Among 13 crystals of space group P-43m, one with a longitudinal speed of sound of 5.1 km/s, within 0.1 km/s, is sought. Calculations with PBEsol in VASP 6.6.1 are run one candidate at a time. All candidates have a known mean atomic mass. The table gives these values.

```
candidate    mean atomic mass (u)
KSrIn3P4                       66
SiSn3C4                        54
Zn4SeO3                        49
Zn3CdO4                        47
Mg4Se3S                        46
Ta3NbRu4Sb4                   127
LuY3Pt4Sb4                    142
In3BP4                         60
TaCu3Te4                      110
CdHg3S4                       105
Ga4Sb3As                       90
Ga4As3N                        65
AlB3N4                         14
```

For crystals of space group P-43m, earlier results link the mean atomic mass and the longitudinal speed of sound. A higher mean atomic mass mostly means a lower longitudinal speed of sound. The choice of candidates follows this rule.

For CdHg3S4, the first candidate, the calculated longitudinal speed of sound is 3.4 km/s. The result is below the target. The next choice is Ga4Sb3As, with a lower mean atomic mass of 90 u. It gives 4.2 km/s. The last two results, on a straight line, put the target near 73 u in mean atomic mass. The nearest remaining candidate, KSrIn3P4 (66 u), gives 3.8 km/s. Against the rule of thumb, KSrIn3P4 gives a value further from the target. The mean atomic mass does not tell the whole story. We continue. Since the value is too low, we move to a lower mean atomic mass. The candidate is Zn4SeO3 (49 u), which gives 5.3 km/s. A linear estimate from the last two results gives a mean atomic mass of about 51 u. The closest remaining candidate is SiSn3C4, at 54 u. It gives 6.8 km/s. SiSn3C4 does not follow the rule of thumb. Its result lies further from the target, which shows that the mean atomic mass is not all that counts. The search continues. Since the value is too high, we move to a higher mean atomic mass. The candidate is Ga4As3N (65 u), which gives 5.1 km/s. This crystal is the one we looked for. The search ends here.